At which biaxial strain in the (0001) plane does AlBN2 (R3m) attain a mean nearest-neighbour distance of 1.6472 Å within 0.0010 Å? I address this question with PBEsol in VASP. For this question I was limited to -1.5, 0, +1.5 and +3 %.

My first run, at 0 %, gives 1.6541 Å. At this point my result was too high. It is known that stretching a crystal usually moves its atoms apart, so the next setting I chose was -1.5 %, and it yielded 1.6466 Å. This is close enough to 1.6472 Å to meet the tolerance, and I stopped there.